**Finding the right surface energy among films that contain indium**

The aim here is to find, among 12 films that contain indium, one with a surface energy of 0.581 J/m² to within 0.020 J/m². Each candidate is calculated in turn using r2SCAN in VASP. The mean nearest-neighbour distance of every candidate is already known from earlier calculations. The table below collects these values.

```
candidate           crystal structure    film  mean nearest-neighbour distance (Å)
GaIn3Te2Se2(100)                   C2   8.2 Å                                 2.63
Al3In2P5(11-20)                   R3m   8.0 Å                                 2.39
GaIn2Sb3(010)                    Imm2  20.3 Å                                 2.73
InCuSeS(010)                       Cc   4.0 Å                                 2.34
Al3GaIn2As3P3(010)                 Cm  12.1 Å                                 2.40
InAuSb2(11-20)                   P3m1   6.4 Å                                 2.68
Al2In3As3P2(11-20)                R3m   4.1 Å                                 2.42
AlIn2P2N(11-20)                  P3m1   5.8 Å                                 2.23
AlInSbP(11-20)                   P3m1   8.5 Å                                 2.46
In5As4P(11-20)                    R3m   4.3 Å                                 2.56
Cr2In(110)                     I4/mmm  10.6 Å                                 2.39
GaIn2Te3(100)                    C2/m   6.4 Å                                 2.91
```

Among films that contain indium, earlier results indicate that the mean nearest-neighbour distance and the surface energy tend to move in opposite directions. This is used to guide the choice.

1. The first candidate is GaIn2Te3(100), with a surface energy of 0.354 J/m².
2. With the result below the target, we try GaIn2Sb3(010), whose mean nearest-neighbour distance of 2.73 Å is smaller. Its result is 0.477 J/m².
3. A linear estimate from the last two results points to a mean nearest-neighbour distance near 2.58 Å. The nearest remaining candidate is In5As4P(11-20), at 2.56 Å, which yields 0.484 J/m².
4. The last result is too low, which points to a crystal with a smaller mean nearest-neighbour distance. For AlInSbP(11-20), with 2.46 Å, we get 0.552 J/m².
5. The last two results, joined by a straight line, suggest a mean nearest-neighbour distance of about 2.42 Å. The closest remaining match is Al2In3As3P2(11-20), with 2.42 Å, giving 0.579 J/m².

So this crystal is the one sought, found in five runs.